The strain along [1-100] under uniaxial stress is varied for InN (wurtzite). The aim is a mean nearest-neighbour distance of 2.156 Å, with a tolerance of 0.001 Å. Quantum ESPRESSO 7.5 computes each run with PBEsol. Only the following settings can be computed: -1.5, 0, +1.5 and +3 %.

At 0 %, the first run yields 2.152 Å. The value so far is too low. We know that stretching a crystal usually moves its atoms apart. The next setting is therefore +1.5 %. It gives 2.156 Å. This is close enough. The search is complete after two runs.